Here the task is to find the biaxial strain in the (111) plane that brings the density of YN (rock salt) to 5.93 g/cm³, with a tolerance of 0.01 g/cm³. The runs are done with MACE-MPA-0+D3(BJ) in MACE. For this question I work with the settings -1.5, -1, -0.5 and 0 % only, because those are the ones at which a run can be done.

To start, I take 0 % and get 5.89 g/cm³. I have a value that is too low. Because stretching a crystal usually lowers its density, the next setting to try is -0.5 %, and it yields 5.93 g/cm³. That is within the tolerance, so I stop here.